Calculations with rev-vdW-DF2 in VASP are used to search 14 crystals that contain oxygen. The target is a density of states near the Fermi level of 0.525 states/eV per atom, with a tolerance of 0.040 states/eV per atom. One candidate is calculated at a time. Each structure had first been relaxed with a different method, r2SCAN.

The table gives the mean atomic mass of each candidate. These values are known in advance.

| candidate | structure | mean atomic mass (u) |
|---|---|---|
| Al2CdSnO6 | P-6m2 | 38.11 |
| Sr2VO4 | I4/mmm | 41.45 |
| LaMg2TaO6 | P4/mmm | 46.45 |
| CsO2 | I4/mmm | 54.97 |
| VCrO3 | R3c | 30.19 |
| VO2 | rutile | 27.65 |
| V2O5 | I4/mmm | 25.98 |
| AlInAu2O4 | R-3m | 74.97 |
| Sr2AlO4 | I4/mmm | 38.03 |
| IrWO4 | Cmmm | 73.34 |
| In2CdSnO6 | P-6m2 | 55.68 |
| RuWO4 | Cmmm | 58.15 |
| Ba2TaRuO6 | P4/mmm | 65.27 |
| BaBiO3 | Fm-3m | 78.86 |

Earlier results for crystals that contain oxygen show a pattern. Those with a higher mean atomic mass mostly have a lower density of states near the Fermi level. This guides the choice of candidates.

A first calculation, for Ba2TaRuO6, gives a density of states near the Fermi level of 0.350 states/eV per atom.

Too low. We move to a lower mean atomic mass and select RuWO4, with 58.15 u. There the value is 0.495 states/eV per atom.

The search is complete after two runs. This is the crystal sought.